This experiment searches 13 crystals of three elements for a minimum direct gap of 8.04 eV, allowing 0.20 eV either way. Each candidate is calculated separately with HSE06@PBE, using GPAW 26.7.0. Structural relaxation was not part of these runs. It had been done before, with PBEsol. The mean atomic mass of each candidate is already known and is listed below.

<table>
<tr><th>candidate</th><th>structure</th><th>mean atomic mass (u)</th></tr>
<tr><td>SrZn2P2</td><td>P-3m1</td><td>56</td></tr>
<tr><td>Si3GeO8</td><td>Immm</td><td>24</td></tr>
<tr><td>AlBO3</td><td>R-3c</td><td>17</td></tr>
<tr><td>Li3SbS3</td><td>R3c</td><td>34</td></tr>
<tr><td>NaLaS2</td><td>R-3m</td><td>57</td></tr>
<tr><td>Si7SnC8</td><td>Pm</td><td>26</td></tr>
<tr><td>RbNbO3</td><td>Amm2</td><td>45</td></tr>
<tr><td>Ge3SnTe4</td><td>Cm</td><td>106</td></tr>
<tr><td>RbAgO</td><td>I4/mmm</td><td>70</td></tr>
<tr><td>BaZnO2</td><td>P3_121</td><td>59</td></tr>
<tr><td>RbLuO2</td><td>R-3m</td><td>73</td></tr>
<tr><td>Ga8AsP7</td><td>Cm</td><td>53</td></tr>
<tr><td>NaBr2Cl</td><td>P4/mmm</td><td>55</td></tr>
</table>

In earlier results for crystals of three elements, those with a higher mean atomic mass mostly had a smaller minimum direct gap. This trend is used to decide which candidate to try next.

Starting with Si7SnC8, the calculated minimum direct gap is 2.54 eV. Since the value is too low, the next crystal should have a lower mean atomic mass. The choice is AlBO3, at 17 u, and it yields 8.10 eV. That is within the tolerance, so this is the crystal the search was meant to find.